For CaTe (rock salt), the question is what share of Ca replaced by Pb gives an entropy at 298 K of 48.3 J/(K·mol of atoms), within 0.8 J/(K·mol of atoms). Runs at different settings were calculated in UPET 0.3.1 with PET-OMAD-S. Only a fixed set of settings is available for the runs, namely 0, 25, 50, 75 and 100 %.

The first run, at 100 %, gives 55.6 J/(K·mol of atoms). Since the first result was too high and it came from the setting at the very end of the range, the search had to move in the only direction left. This led to 50 %, which gave 48.5 J/(K·mol of atoms). This result is close enough to the target of 48.3 J/(K·mol of atoms), and the search stops after two runs.